For ZrHfAl4C5 (R3m), the biaxial strain in the (0001) plane is sought at which the mean nearest-neighbour distance comes to 2.071 Å (within 0.002 Å). Calculations with SevenNet-l3i5 in SevenNet were used for this. Only a fixed set of settings can be used for the runs, namely -3, -2, -1 and 0 %.

The first run, at -1 %, gives 2.083 Å. The value so far is too high. Since stretching a crystal usually moves its atoms apart, the next run uses -3 %, which gives 2.058 Å. A straight line through the last two runs reaches the target at about -2.0 %. The nearest available setting is -2 %, which gives 2.070 Å. That lies within the tolerance, and no further runs were needed.